The goal is to find the pressure at which the volume per atom for Al3NiPt (P3m1) comes to 14.077 Å³, within 0.060 Å³. I ran r2SCAN calculations in VASP 6.6.1 at several settings. We can only run at 0, 4, 8, 12 and 16 GPa, which means the closest match among those is the best we can report.

At 0 GPa, the first calculation comes out at 14.767 Å³.

The value so far is too high. Since pressure lowers the volume per atom, the next setting to try is 8 GPa, which gave 14.091 Å³. This one is inside the tolerance, which ends the search.